**Finding the biaxial strain in the (0001) plane that gives ZrSiC2 (P3m1) a chosen density**

This search looks for the biaxial strain in the (0001) plane that gives ZrSiC2 (P3m1) a density of 4.62 g/cm³. The tolerance is 0.01 g/cm³. Each run uses PBEsol in Quantum ESPRESSO 7.5. The search is limited to -2, -1, 0, +1 and +2 %. Runs cannot be made at any other setting.

At 0 %, the first calculation gives 4.53 g/cm³.
So far the result is too low. Since stretching a crystal usually lowers its density, the search moves to -1 %. That run gives 4.60 g/cm³.
The change helped but was not enough. A run further on, at -2 %, gives 4.66 g/cm³.
Settings -2 % and -1 % are adjacent. One result lies above 4.62 g/cm³ and the other below. Neither falls within the tolerance. The search stops here. The nearest result is 4.60 g/cm³, from -1 %. A straight-line estimate for the target is about -1.3 %.